Goal: find the biaxial strain in the (0001) plane at which LiNiO2 (R-3m) has a Fermi velocity of 1.62 ×10⁵ m/s, within 0.01 ×10⁵ m/s. We use PBEsol calculations in VASP. Values are available at -1.6, -0.8, 0, +0.8 and +1.6 %. Other settings have no entries.

Run 1 is at 0 %. The result is 1.65 ×10⁵ m/s. Too high. A single run gives no direction, so we try -1.6 %. The result is 1.72 ×10⁵ m/s. A linear estimate places the target at about +0.69 %. So the next run is at +0.8 %, which gives 1.62 ×10⁵ m/s. This is close enough to 1.62 ×10⁵ m/s. The search is complete.